The task is to find, among 11 crystals that contain mercury, one whose maximum atomic spin moment is 4.288 μB to within 0.200 μB. Each candidate is calculated in turn with PBE in VASP. Earlier calculations give the mean nearest-neighbour distance of each candidate, listed in the table below.

| candidate | structure | mean nearest-neighbour distance (Å) |
|---|---|---|
| Mn6Hg2CN | P4/mmm | 2.18 |
| Eu2HgBi | Heusler | 3.44 |
| Mn3HgTe4 | P-3m1 | 2.88 |
| GdAlHg | P6_3/mmc | 2.90 |
| CuHg2Ru | P4/mmm | 2.81 |
| GdTlHg | P6_3/mmc | 3.09 |
| Ba2MnHgO4 | P4/mmm | 2.31 |
| MnHgS2 | Cm | 2.44 |
| Eu3LuCd2Hg2 | P-4m2 | 3.29 |
| Fe3Ni4Hg | Pmmm | 2.51 |
| MnHgSe2 | R3m | 2.58 |

Earlier calculations on crystals that contain mercury show that the maximum atomic spin moment mostly increases with the mean nearest-neighbour distance. This rule, which we apply only to crystals that contain mercury, guides the choice.

Our first choice is Ba2MnHgO4, which gives 2.612 μB. Too low. We therefore choose MnHgSe2, whose mean nearest-neighbour distance is larger (2.58 Å), and find 4.315 μB. We have found the crystal we were looking for, which ends the search.